At which pressure does the Poisson's ratio of InCuTe2 (I-42d) come to 0.357, within 0.003? Calculations with PBEsol, run in VASP, are used to find out. Calculations are available only at 0, 1.5, 3 and 6 GPa.

The search begins at 0 GPa, which gives 0.320.
A value below the target from the first run, taken at an end of the range, leaves only one direction open. Next in that direction is 3 GPa, with a result of 0.357.
This lies within the tolerance, so the search ends here.